At which pressure does the band gap of BeSe (zinc blende) come to 2.9 eV, within 0.1 eV? I answered this with calculations using PBEsol in GPAW. Only 0, 5, 10 and 20 GPa can be used as settings.

Starting at 0 GPa, I obtain 3.7 eV. First run: an extreme setting, and the value is too high. There is nothing further out in that direction, so the search moves the other way. 5 GPa gives 3.4 eV. A linear estimate from the last two points gives about 13.3 GPa, so I chose the nearest available setting, 10 GPa. This yields 3.2 eV. A straight line through the last two runs reaches the target at about 17.5 GPa. The nearest available setting is 20 GPa, which gives 3.0 eV. This is within the tolerance of the target, so I stopped the search here.

The following table gives the complete sequence of runs described above.

| pressure (GPa) | band gap (eV) |
|---|---|
| 0 | 3.7 |
| 5 | 3.4 |
| 10 | 3.2 |
| 20 | 3.0 |